## A prescribed band gap for Al4Sb3As (P-43m) and the share of Al replaced by In required to reach it

The share of Al replaced by In at which the band gap of Al4Sb3As (P-43m) attains 0.8 eV, to within 0.1 eV, is to be determined. For this purpose, calculations are carried out with PBEsol using GPAW. The settings open to calculation are restricted to 0, 25, 50 and 100 %.

The starting point is 100 %, for which 0.0 eV is found. A value that is too low was obtained in the first run, which used the end point of the range of settings. The remaining settings all lie on one side of it, and 50 % is taken next. It gives 0.3 eV.

The direction of the last step was correct, but its size was too small. At 25 %, further along, 0.5 eV is obtained. The change was in the right sense but insufficient. A run further on, at 0 %, follows and yields 0.8 eV. This is within the tolerance, and the search ends.